The question here is at which pressure the volume per atom of LiF (rock salt) comes within 0.1 Å³ of 7.6 Å³. I answered it with PET-OMAD-S calculations in UPET 0.3.1. Calculations are possible at 0, 5, 10, 15 and 20 GPa only, and at no other setting.

At 0 GPa, the first run gives 8.0 Å³. So far the value is too high. Since pressure lowers the volume per atom, I moved to 10 GPa, which gives 7.2 Å³. Taking the last two runs and joining them by a straight line gives about 5.0 GPa for the target. Running 5 GPa, the closest available, gives 7.6 Å³. I stopped here: 5 GPa gives 7.6 Å³, which meets the target.

The table below records every run, in the order in which I performed them.

```
pressure (GPa)  volume per atom (Å³)
0                                8.0
10                               7.2
5                                7.6
```